Thickness of a film with (110) faces and the electron affinity of CuInS2 (I-42d)

The aim was to find the thickness of a film with (110) faces at which the electron affinity of CuInS2 (I-42d) reached 4.31 eV, within 0.02 eV. Each run was a PBE calculation in Quantum ESPRESSO. No runs were possible at settings other than 3.9, 5.9, 7.9 and 9.9 Å.

The search began at 3.9 Å, which gave 4.05 eV.

Starting from an extreme setting gave a value that was too low. With every remaining setting on one side, 5.9 Å was tried next, and the result was 4.31 eV.

That value was close enough to 4.31 eV, and the search stopped there, having taken two runs.